Locating a crystal with a given effective hole mass among crystals that contain selenium

Here the search runs over 11 crystals that contain selenium, seeking an effective hole mass of 0.12 mₑ within 0.03 mₑ. We compute one candidate at a time, with LDA (VWN) in FLEUR MaX-R8.1. We take the structures as relaxed with PBE+D3(BJ), a separate method from the one behind the tabulated values.

For reference, the table below lists the minimum direct gap of every candidate, taken from earlier calculations.

```
candidate,minimum direct gap (eV)
WSeS (P6_3mc),1.702
InSbSe3 (R3m),0.543
MoTeSe (P6_3mc),1.292
Hf3Se2S4 (P3m1),1.171
In2SeS (P-3m1),0.332
Zr2SeS3 (P3m1),0.932
ZrSnSe2S2 (P3m1),1.031
MoSe2 (P6_3/mmc),1.456
Sn3SeS5 (P3m1),1.000
WSeS (P-3m1),1.695
Bi2TeSe2 (R-3m),0.425
```

Earlier results for crystals that contain selenium show that those with a larger minimum direct gap mostly have a larger effective hole mass. This guides the choice of the next candidate.

Our first choice is Hf3Se2S4. Its effective hole mass is 0.28 mₑ.

That is too high, so next we take a crystal with a smaller minimum direct gap: Zr2SeS3, whose minimum direct gap is 0.932 eV. It gives 0.29 mₑ.

This is a step in the wrong direction: Zr2SeS3 departs from the target despite the rule of thumb. So the minimum direct gap does not decide everything, and we carry on. To bring the value down, we pick InSbSe3, whose minimum direct gap of 0.543 eV is smaller. This yields 0.35 mₑ.

Contrary to the rule of thumb, InSbSe3 takes us further from the target. The minimum direct gap is clearly not the only factor, and the search goes on. To bring the value down, we pick In2SeS, whose minimum direct gap of 0.332 eV is smaller. This yields 0.12 mₑ.

The search is therefore over: this crystal meets the requirement.